This section reports on a search for the pressure at which NaN3 (C2/m) attains a minimum optical phonon frequency of 190.14 cm⁻¹, with a tolerance of 3.00 cm⁻¹. All runs use PBEsol in VASP 6.6.1. Runs are possible at 0, 1.5, 3, 4.5 and 6 GPa and at no other settings.

The initial run was made at 0 GPa and produced 122.06 cm⁻¹.

The starting setting was the most extreme one available. Its value fell short of the target. Settings on the far side do not exist, so the search moved the other way. With 3 GPa, the value is 158.97 cm⁻¹.

A straight line through the last two runs reaches the target at about 5.5 GPa. The nearest available setting is 6 GPa, which gave 188.07 cm⁻¹.

The tolerance is met, and the search is accordingly closed.

All of the runs discussed in this section are collected below in chronological order.

| pressure (GPa) | min. optical phonon at Γ (cm⁻¹) |
|---|---|
| 0 | 122.06 |
| 3 | 158.97 |
| 6 | 188.07 |